**Searching crystals that contain aluminium for one with the wanted formation energy**

Here is how I searched 15 crystals that contain aluminium for a formation energy of -0.27 eV/atom, to within 0.04 eV/atom. Each candidate was calculated separately with PET-OMAD-S in UPET.

I already had the volume per atom of every candidate from previous calculations, listed below.

```
candidate	structure	volume per atom (Å³)
Hf4ZnAl6Ag	C2/m	16.9
HfAlTlBi2	P-4m2	31.0
Sc2Al3In3N8	Cmm2	13.1
TiAl	P3m1	16.4
AlInAsP	Pmm2	24.0
AlGa3Sb3P	Cm	26.3
Al5Sb4P	R3m	27.2
HfNbAl6	Cmmm	16.3
AlB4SbAs4	Cm	16.1
AlIn3Sb2N2	Pmm2	21.9
Sc4AlGa2InN8	P2/m	10.7
AlIn5Sb4P2	P3m1	30.3
Al5In3Sb2As2P4	Cm	24.9
Al4SbAs3	Cm	24.3
Al6GaSbN8	Pm	11.4
```

From what we already know about crystals that contain aluminium, a higher formation energy usually comes with a larger volume per atom. That guided the next pick.

The first crystal I calculated was Al4SbAs3, which gave -0.33 eV/atom.

That was too low. I tried AlGa3Sb3P next, with a volume per atom of 26.3 Å³, which is larger, and found -0.17 eV/atom.

Following a straight line through the last two results, the target lies at a volume per atom of about 25.1 Å³. The nearest crystal left is Al5In3Sb2As2P4 (24.9 Å³), and its result was -0.27 eV/atom.

That makes this the crystal I was after, matching -0.27 eV/atom closely enough.